## Pressure as a means of fixing the band gap of MgZrTiO5 (Cmc2_1)

Target: a band gap of 5.055 eV ± 0.005 eV for MgZrTiO5 (Cmc2_1). Parameter varied: pressure. Method: HSE06, VASP. The crystal structures had been relaxed beforehand with r2SCAN. No setting other than 0, 2, 4 and 8 GPa can be used in the runs.

Run 1, at 0 GPa, gives 5.005 eV.

Since the result at the extreme setting was already too low, the search continues on the one remaining side with 4 GPa, which gives 5.056 eV.

This is within the tolerance, and the search ends.

Interpolated between neighbouring runs, exactly 5.055 eV falls at about 3.92 GPa.